This study identifies, by calculation, the share of Sb replaced by P required for the longitudinal speed of sound of ScSb (rock salt) to equal 5.827 km/s within 0.100 km/s. All runs use PET-OMAD-S as implemented in UPET. The search is restricted to the discrete settings 0, 25, 50, 75 and 100 %.

An initial run at 75 % yields 6.256 km/s. The value is too high. Since one run alone does not show which way to proceed, a further run is made at 100 %, which yields 7.161 km/s.

Since the last step led away from the target, the search moves to the other side, at 50 %, where the value is 5.580 km/s. Neither of the neighbouring settings 50 % and 75 % reproduces 5.827 km/s within the tolerance, although their results lie on either side of it. The closest value, 5.580 km/s, is that of 50 %. A linear estimate between the two places the target at about 59 %.